The goal is a longitudinal speed of sound of 4.39 km/s, within 0.09 km/s, and the candidates are 11 crystals that contain cadmium. Calculations with PBEsol in the unnamed plane-wave code are done for one candidate at a time. For each candidate, the mean atomic mass is already known and is given in the following table.

| candidate | structure | mean atomic mass (u) |
|---|---|---|
| La2CdCu | P4/mmm | 113 |
| CdTe | rock salt | 120 |
| ZnCd3HgTe5 | Cm | 124 |
| Cd2SiGeAs4 | I-4 | 78 |
| GaCdBiTe | R3m | 130 |
| Zn3CdO4 | Pmm2 | 47 |
| Cd6Se5S | P31m | 92 |
| Ga2CdSe4 | I-4 | 81 |
| Al4CdAs4Te | R3m | 65 |
| Cd5PbS6 | C2/m | 80 |
| HfCdO3 | R3c | 68 |

Among crystals that contain cadmium, a higher mean atomic mass has mostly gone together with a lower longitudinal speed of sound in earlier results, and the search uses this to choose the next candidate.

The first candidate is CdTe, and its longitudinal speed of sound comes out at 3.41 km/s. That is too low. A candidate with a lower mean atomic mass is needed, so Cd6Se5S (92 u) comes next and gives 3.65 km/s. This is too low, so the next candidate has a lower mean atomic mass: Al4CdAs4Te, whose mean atomic mass is 65 u. It gives 4.93 km/s. A straight line through the last two results puts the target at a mean atomic mass of about 76 u. Of the candidates left, Cd2SiGeAs4 comes nearest, at 78 u, and it gives 4.42 km/s. This is the crystal the search was looking for.